This section finds the biaxial strain in the (001) plane that gives MgAlNi6C2 (P4/mmm) a mean nearest-neighbour distance of 2.0094 Å, within 0.0020 Å. All runs used PET-OMAD-S as implemented in UPET. Only -1.5, 0, +1.5 and +3 % are available as settings for the runs.

A first calculation at 0 % yields 2.0194 Å. It is known that stretching a crystal usually moves its atoms apart. The result so far was too high, so the next setting was −1.5 %. This gave 2.0086 Å. This lies within the tolerance, which ends the search after two runs. By interpolation, the value would be exactly 2.0094 Å at about −1.39 %.